The task: find the biaxial strain in the (010) plane that gives VReMo2S8 (Pmm2) an in-plane stress of -6.42 GPa, within 0.60 GPa. We use r2SCAN+D3(BJ) in VASP. Only the settings -2.4, -1.2, +1.2 and +2.4 % are available for a run, and the search stays within them.

Starting at -1.2 %, we find -2.91 GPa. So far the value is too high. We know that more stretching needs more tensile stress. This points to -2.4 % as the next setting, and it yields -6.01 GPa. This lies within the tolerance, so the search stops after two runs.